To find a maximum zone-centre phonon frequency without LO shift of 1282.1 cm⁻¹ within 30.0 cm⁻¹ among 16 crystals that contain tin, we calculated the candidates one at a time with SevenNet-l3i5 in SevenNet.

Earlier calculations have already provided the mean nearest-neighbour distance for all candidates. They are:

| candidate | structure | mean nearest-neighbour distance (Å) |
|---|---|---|
| HfGe2SnO8 | Cmm2 | 1.950 |
| Si3Sn | Pm | 2.427 |
| CoSnO3 | R-3 | 2.067 |
| TiSn2N2O | I4/mmm | 2.168 |
| Ge3Sn3N8 | P-6 | 1.915 |
| MgCuGeSnO6 | R3 | 1.976 |
| Sn2SN2 | Immm | 2.280 |
| LiAlSn2O6 | R3 | 1.988 |
| In2AuSn | P3m1 | 2.981 |
| Li2Sn2C3 | R3m | 2.137 |
| SnPbTeSe | R3m | 3.099 |
| NiCu5Sn2 | Pmm2 | 2.618 |
| Ba2TaSnO6 | P4/mmm | 2.241 |
| Cu3AuSn4 | P-3m1 | 2.650 |
| MoSnH2O6 | R-3 | 1.574 |
| SrSn2PbO6 | I-42m | 2.195 |

In earlier results for crystals that contain tin, the ones with a larger mean nearest-neighbour distance have mostly had a lower maximum zone-centre phonon frequency without LO shift. We use this to pick the next candidate. First up is Sn2SN2. Its maximum zone-centre phonon frequency without LO shift comes out at 642.3 cm⁻¹. Too low. We move to a smaller mean nearest-neighbour distance and try Ge3Sn3N8 (1.915 Å), which gives 798.4 cm⁻¹. The result is below the target, so the next candidate should have a smaller mean nearest-neighbour distance. MoSnH2O6, with 1.574 Å, comes out at 1267.9 cm⁻¹. This crystal is the one we were after, and the search ends.